### Tuning the basal-plane product of resistivity and mean free path of NbN (NiAs type) by biaxial strain in the (0001) plane

The biaxial strain in the (0001) plane that brings the basal-plane product of resistivity and mean free path of NbN (NiAs type) to 24.0 ×10⁻¹⁶ Ω m² ± 0.2 ×10⁻¹⁶ Ω m² is sought, using PBEsol in the unnamed code. The available settings are limited to -2, -1, 0, +1 and +2 %. No other values can be run.

At -1 %, the result is 25.1 ×10⁻¹⁶ Ω m².

The value is above target. To find the direction, the next run is at -2 %: 26.6 ×10⁻¹⁶ Ω m².

A linear estimate from the last two runs puts the target at about -0.3 %. The run at 0 %, the closest setting, gives 23.9 ×10⁻¹⁶ Ω m².

With this result inside the tolerance, the search ends. It took three runs.